# Pressure as a handle on the band gap of GaInAsP (P3m1)

The question is at which pressure the band gap of GaInAsP (P3m1) reaches 0.54 eV, within 0.01 eV. I answered it with r2SCAN+D3(BJ) calculations in GPAW 26.7.0. Before these calculations, the structures had been relaxed with PBEsol, which is another method. Only 0, 1, 2, 3 and 4 GPa are available as settings for the runs, so intermediate values can't be checked directly.

The first setting tried is 2 GPa, which gives 0.42 eV. Too low. With only one point it isn't clear which way to move, so I tried 3 GPa next and got 0.48 eV. A straight line through the last two runs hits the target at about 4.0 GPa. The nearest setting available is 4 GPa, which gives 0.53 eV. This one is inside the tolerance, which ends the search.